We look for a crystal with a longitudinal speed of sound of 6.8 km/s within 0.1 km/s among 10 crystals of space group Immm. Each candidate gets its own PET-OMat-S calculation in UPET 0.3.1.

The table below lists the mean nearest-neighbour distance for each candidate, taken from earlier calculations.

\begin{tabular}{lr}
\hline
candidate & mean nearest-neighbour distance (Å) \\
\hline
ZrNbB4 & 2.04 \\
TiIr2WO8 & 1.99 \\
TiTaSi2 & 2.59 \\
Zr3Hf2N5 & 2.26 \\
Ta3NiC4 & 1.88 \\
NiRu2 & 2.61 \\
Hf3C2N & 2.30 \\
V2MoSnO8 & 1.97 \\
CuAg3Sn2 & 2.83 \\
Fe2Ni3 & 2.49 \\
\hline
\end{tabular}

We let earlier results guide the choice: for crystals of space group Immm, the longitudinal speed of sound is mostly lower where the mean nearest-neighbour distance is larger.

1. The search begins with ZrNbB4 and obtains 9.2 km/s.
2. We need a larger mean nearest-neighbour distance and take TiTaSi2, with 2.59 Å. It returns 5.7 km/s.
3. A linear estimate from the last two results suggests a mean nearest-neighbour distance of roughly 2.42 Å. The closest remaining candidate is Fe2Ni3 (2.49 Å), which yields 5.8 km/s.
4. The value lies below the target, so the next candidate has a smaller mean nearest-neighbour distance: Zr3Hf2N5 at 2.26 Å, giving 6.5 km/s.

We now compare the remaining candidates with the range that the search rule and the results define: a mean nearest-neighbour distance between 2.04 Å and 2.26 Å. None of them lies inside it, and the search closes here. The nearest value so far is 6.5 km/s, for Zr3Hf2N5.